For Mg2ZnO3 (P-3m1), the strain along [0001] under uniaxial stress giving a minimum direct gap of 5.86 eV within 0.01 eV is searched for, using GLLB-SC as implemented in GPAW 26.7.0. Prior to these calculations, the structures were relaxed with PBEsol. The settings considered here are restricted to -3, -2, -1 and 0 %.

At 0 %, a value of 5.70 eV is obtained. The first calculation used the setting at one end of the range and gave a value below the target. The search was accordingly restricted to the remaining side, where -2 % yielded 5.86 eV. This lies within the tolerance, and the search was concluded after two runs.